We determine the pressure for which the density of TiSi2 (Fddd) comes to 4.27 g/cm³, within 0.01 g/cm³, by a sequence of calculations with PBE in VASP 6.6.1. At settings other than 0, 2.5, 5 and 7.5 GPa, no runs could be done.

A first run is made at 0 GPa. It gives 4.06 g/cm³. The current result is too low, and pressure raises the density. This fixes the side on which the next setting is chosen. At 2.5 GPa the calculation gives 4.14 g/cm³. By a linear estimate based on the last two runs, the target lies at about 6.6 GPa. The next run is therefore at 7.5 GPa, with the result 4.27 g/cm³. The deviation from the target is now within the tolerance, and the search is concluded.